## Search among crystals of three elements for a target band gap

To identify which of 12 crystals of three elements reaches a band gap of 0.323 eV, within 0.070 eV, the candidates are calculated in turn with LDA in Elk 10.4.9. The crystal structures had been relaxed beforehand with PBEsol.

For every candidate, the mean atomic mass is already available, as listed below.

```
candidate,structure,mean atomic mass (u)
Ga2AsP,P3m1,61.3
YAuO2,P6_3/mmc,79.5
Sc2GaN3,P-3m1,33.6
NbMnSi,P-62m,58.6
TlAuBi2,P4/mmm,204.8
GaAlSb2,P-4m2,85.1
LaPd2Si,R-3m,95.0
WSiAs,P4/nmm,95.6
BaTiO3,cubic perovskite,46.6
GaBP2,P3m1,35.6
SrHfS3,cubic perovskite,72.5
HfTaC2,P-3m1,95.9
```

Among crystals of three elements, a smaller band gap is mostly seen where the mean atomic mass is higher, according to earlier results. This guides the selection.

HfTaC2 is calculated first and yields 0.000 eV. This is too low, so a crystal with a lower mean atomic mass is taken next: YAuO2, with 79.5 u. It gives 2.572 eV. With a straight line through the last two results, the target is placed at a mean atomic mass of about 93.8 u. Of the candidates left, LaPd2Si is nearest, at 95.0 u, and the result is 0.000 eV. The value lies below the target. The next candidate, GaAlSb2, has a lower mean atomic mass (85.1 u) and yields 0.352 eV. With this result, the search is concluded. This crystal meets the target.